For Ir (hcp), the task is to tune the biaxial strain in the (11-20) plane until the volume per atom is 15.03 Å³ to within 0.04 Å³. The calculations were done with GFN1-xTB in tblite 0.8.0. Only -3, -1.5, 0 and +1.5 % are available as settings for the runs, so intermediate values can't be checked directly.

The first run, at 0 %, gives 15.42 Å³. The current value is too high, and stretching a crystal usually gives it more volume. That makes -3 % the sensible next step. It gave 14.93 Å³.

The results at -3 % and 0 % bracket the target. Running at -1.5 %, between the two, gives 15.15 Å³. That's where the search stops, with no setting inside the tolerance. The target, 15.03 Å³, lies between what -3 % and -1.5 % give, and those two are neighbours. -3 % is the closer of the pair at 14.93 Å³, and linear interpolation puts the crossing near -2.3 %.

For reference, this table lists every run from above in the order they were done.

| strain (%) | volume per atom (Å³) |
|---|---|
| 0 | 15.42 |
| -3 | 14.93 |
| -1.5 | 15.15 |